This entry searches for the biaxial strain in the (0001) plane at which the minimum direct gap of ScAlN2 (P3m1) is 3.25 eV, allowing 0.01 eV. PBEsol calculations in Quantum ESPRESSO 7.5 supply the values. For reference, the settings that can be run are 0, +0.8, +1.6 and +2.4 %. Values in between cannot be computed directly.

At 0 % the result is 3.27 eV. The starting point was the extreme setting, and the value it produced was too high. Because no setting lies further out, the remaining candidates are all on one side. Running +0.8 % gives 3.25 eV. This lies within the tolerance of the target, so the search ends here.